Selecting from crystals that contain tin by formation energy

This record asks which of 10 crystals that contain tin has a formation energy of -2.145 eV/atom, to within 0.090 eV/atom. The formation energy is calculated for one candidate at a time with LDA in VASP 6.6.1. The table below lists the volume per atom of each candidate, taken from earlier calculations.

| candidate | structure | volume per atom (Å³) |
|---|---|---|
| NiAu2Sn | F-43m | 16.1 |
| Mg2TiSn3O10 | Cm | 12.4 |
| MgGe2SnO7 | C2 | 12.1 |
| Ge3SnO8 | C2/m | 9.8 |
| BaSn3Pb2O9 | P4/mmm | 13.4 |
| BaCa2Sn3O9 | P4/mmm | 13.1 |
| Ba2TiSnO6 | Fm-3m | 13.0 |
| SnPb3Te2Se2 | I4/mmm | 29.7 |
| ZnPtSn2 | P-3m1 | 20.2 |
| PtSn4 | Ccce | 23.0 |

Earlier work on crystals that contain tin suggests that their volumes per atom and formation energies mostly rise together, a larger volume per atom going with a higher formation energy. That guided the selection here.

Starting with SnPb3Te2Se2, the calculated formation energy is -0.390 eV/atom. The value is above the target, so ZnPtSn2 is chosen for its smaller volume per atom of 20.2 Å³. Its result is -0.350 eV/atom. ZnPtSn2 did not follow the expected tendency and moved away from the target, so volume per atom is only a partial guide. Further candidates follow. To bring the value down, a candidate with a smaller volume per atom is needed. Ge3SnO8, whose volume per atom is 9.8 Å³, gives -2.056 eV/atom. The result lies within the tolerance, which makes this the crystal being looked for.